# Matching a set maximum atomic spin moment within crystals of space group R3

The task is to find, among 9 crystals of space group R3, the one with a maximum atomic spin moment of 0.233 μB within 0.020 μB. Calculations with PBEsol in SIESTA treat the candidates one by one. For each candidate, the density of states near the Fermi level is already known from earlier calculations:

\begin{tabular}{lr}
\hline
candidate & DOS within 0.2 eV of the Fermi level (states/eV per atom) \\
\hline
LaFe2SbO6 & 0.4 \\
ScTiAl2O6 & 0.5 \\
Co3RuSi4 & 0.6 \\
Cu2SiSnO6 & 0.6 \\
Al2RuBiO6 & 0.4 \\
GaCo4Ge3 & 0.7 \\
AlCo4Ge3 & 0.7 \\
InCo4Ge3 & 0.8 \\
Li2NbOsO6 & 0.5 \\
\hline
\end{tabular}

The search relies on a trend from earlier results for crystals of space group R3: where the density of states near the Fermi level is higher, the maximum atomic spin moment is mostly smaller.

ScTiAl2O6 comes first and gives 0.832 μB. Too high. A candidate with a higher density of states near the Fermi level follows, namely Co3RuSi4 at 0.6 states/eV per atom, and yields 0.220 μB. This matches the target of 0.233 μB, and the search ends after two runs.